The question addressed here is which strain along [0001] under uniaxial stress yields a mean nearest-neighbour distance of 2.072 Å for TiCrC2 (R-3m), within 0.001 Å. It is answered by PBE calculations in VASP. Runs are possible at -3.6, -2.4, -1.2 and 0 % only, and no other settings were considered.

At −1.2 %, a value of 2.075 Å is obtained.

Because stretching a crystal usually moves its atoms apart, and the current value is too high, the search was moved to −2.4 %. There, 2.071 Å was obtained.

The result therefore agrees with the target of 2.072 Å within the tolerance, so no further runs were made. In total, two runs were required.

By interpolating between the calculated points, a setting of about −2.10 % is estimated for a value of exactly 2.072 Å.